Calculations with LDA in the unnamed code are used to find the uniaxial strain along z at which the energy above the undeformed crystal of SiC (wurtzite) comes to 11 meV/atom, allowing a deviation of 1 meV/atom. The available settings are restricted to -3, -2.4, -1.8 and -0.6 %, and no intermediate values can be computed.

The search begins at -3 %, where the value obtained is 17 meV/atom.

At this stage the result is too high. It is known that the energy rises as the crystal is deformed further, and the search therefore moves to -1.8 %, where the value is 6 meV/atom.

As -3 % and -1.8 % give results on opposite sides of the target, the next run is placed between them, at -2.4 %. Its result is 11 meV/atom.

The result is thus close enough to the target, and the search is complete after three runs.